The in-plane stress of W2MoSe3S3 (Cm) depends on the biaxial strain in the (001) plane, and PBE+D3(BJ) runs in GPAW are used to find where it reaches 1.6 GPa, within 0.4 GPa. Only the settings -1.5, -0.75, +0.75 and +1.5 % are supported for runs.

A first calculation at -0.75 % gives -2.0 GPa. +0.75 % is chosen next because the value is too low and more stretching needs more tensile stress. The calculation returns 1.9 GPa. The result matches the target 1.6 GPa within the tolerance, so no further runs are needed.